## Selection of a crystal with a given maximum zone-centre phonon frequency without LO shift from crystals of space group P-3m1

For 12 crystals of space group P-3m1, the maximum zone-centre phonon frequency without LO shift is computed one by one with PBE using VASP, until a value of 439 cm⁻¹ within 20 cm⁻¹ is found. Values of the mean nearest-neighbour distance are available for all candidates from earlier calculations. They are set out in the following table.

| candidate | mean nearest-neighbour distance (Å) |
|---|---|
| Ag2Sn3 | 2.9171 |
| Cd2PbSe2S | 2.8716 |
| CsLi3O2 | 2.0668 |
| W2Mo | 2.7506 |
| AlMo4P2C | 2.3481 |
| Ba2NF | 2.7860 |
| AgAuSn2 | 2.8567 |
| La2O3 | 2.4425 |
| CuPtSn2 | 2.7056 |
| Sc2AlN3 | 2.1740 |
| CaAl2Si2 | 2.6203 |
| AlGa2InO6 | 1.9845 |

In earlier results for crystals of space group P-3m1, the mean nearest-neighbour distance and the maximum zone-centre phonon frequency without LO shift mostly change in opposite directions: a larger mean nearest-neighbour distance is accompanied by a lower maximum zone-centre phonon frequency without LO shift. The choice of candidates follows this trend.

The first candidate is CuPtSn2, and its maximum zone-centre phonon frequency without LO shift comes out as 205 cm⁻¹. The value falls short of the target. Next, AlMo4P2C is chosen for its smaller mean nearest-neighbour distance (2.3481 Å), and 565 cm⁻¹ is obtained. By a straight line through the last two points, the target lies near a mean nearest-neighbour distance of 2.4732 Å. La2O3, with 2.4425 Å, comes closest and gives 427 cm⁻¹. This is the crystal that was sought, and the search ends after three runs.